### Finding the pressure that gives CrMo3CN3 (Pm) the wanted mean nearest-neighbour distance

At which pressure does CrMo3CN3 (Pm) have a mean nearest-neighbour distance of 2.1226 Å? We accept a deviation of 0.0006 Å. The calculations use PBE in SIESTA. Only the settings 0, 1.5, 3 and 6 GPa can be used for the runs.

Run 1 is at 0 GPa. We get 2.1254 Å. So far the result is too high. We use a known fact here: pressure usually brings the atoms closer together. This points to 1.5 GPa, which gives 2.1226 Å. This lies within the tolerance. The search took two runs.